**Search over biaxial strain in the (0001) plane for the mean nearest-neighbour distance of AlGa4P4N (R3m)**

At which biaxial strain in the (0001) plane does AlGa4P4N (R3m) have a mean nearest-neighbour distance of 2.193 Å? Tolerance 0.002 Å. Runs use PBEsol in VASP. The available settings are -4.5, -3, -1.5 and 0 %. Nothing in between can be run.

First run at 0 %: 2.225 Å.

−3 % is next, because stretching a crystal usually moves its atoms apart and the value so far is too high. It gives 2.194 Å.

This is within the tolerance of the target. The search ends.